Finding the pressure that gives SrSnO3 (cubic perovskite) a target band gap

Which pressure gives SrSnO3 (cubic perovskite) a band gap of 2.30 eV, within 0.04 eV? We address this with r2SCAN calculations in VASP 6.6.1. Calculations are available only at 0, 2.5, 5 and 10 GPa.

The first run, at 0 GPa, gives 2.11 eV. Starting from the end of the range gives a value that falls short of the target. All remaining settings lie on one side. The next choice is 5 GPa, giving 2.51 eV.

We draw a straight line through the last two results. It reaches the target at about 2.4 GPa. At 2.5 GPa, the nearest option, we obtain 2.31 eV. The target is met at 2.5 GPa, with 2.31 eV. The search used three runs in total.